The target is a longitudinal speed of sound of 2.731 km/s, with a tolerance of 0.200 km/s. There are 9 crystals with the antifluorite structure to choose from. Each longitudinal speed of sound comes from a PBE calculation in VASP 6.6.1.

For reference, the table gives the volume per atom of all candidates. The numbers are from earlier calculations.

| candidate | volume per atom (Å³) |
|---|---|
| Na2O | 14.59 |
| Ir2P | 14.56 |
| Ga2Au | 19.90 |
| Co2P | 11.41 |
| Ga2Pt | 18.09 |
| Al2Pt | 17.50 |
| In2Pt | 22.65 |
| In2Au | 24.96 |
| Be2C | 6.77 |

The choice of candidate relies on earlier results for crystals with the antifluorite structure. In those results, the longitudinal speed of sound is mostly lower where the volume per atom is larger.

The first crystal tried is In2Pt, with a longitudinal speed of sound of 3.502 km/s. The value exceeds the target. The search moves to a larger volume per atom. In2Au has 24.96 Å³ and gives 2.844 km/s. This crystal reaches 2.731 km/s within the tolerance. The search stops here.